Which crystal, of 10 crystals of space group P4mm, reaches a shear modulus of 29 GPa, within 2 GPa? Candidates are calculated singly with SevenNet-l3i5 in SevenNet.

Earlier calculations give the volume per atom of each candidate:

```json
[
  {"candidate": "CsKHCl", "volume per atom (Å³)": 34.08},
  {"candidate": "CdFeCoPb", "volume per atom (Å³)": 16.98},
  {"candidate": "Mn3Co3Sn2", "volume per atom (Å³)": 13.51},
  {"candidate": "TaNb2Ru2W", "volume per atom (Å³)": 16.49},
  {"candidate": "Cu8Sb3As", "volume per atom (Å³)": 15.98},
  {"candidate": "Al3NiPtRh", "volume per atom (Å³)": 13.54},
  {"candidate": "Al3CoNiPt", "volume per atom (Å³)": 12.86},
  {"candidate": "BaTaNO2", "volume per atom (Å³)": 14.47},
  {"candidate": "CaTaNO2", "volume per atom (Å³)": 13.55},
  {"candidate": "SrTaNO2", "volume per atom (Å³)": 13.72}
]
```

For crystals of space group P4mm, earlier results link a larger volume per atom to a lower shear modulus in most cases, which helps pick the next candidate.

1. The first candidate is BaTaNO2, with a shear modulus of 80 GPa.
2. Above the target. CsKHCl has a larger volume per atom, 34.08 Å³, and gives 8 GPa.
3. The result falls short of the target, so a crystal with a smaller volume per atom follows. TaNb2Ru2W, with 16.49 Å³, gives 29 GPa.

A match. Search finished after three runs.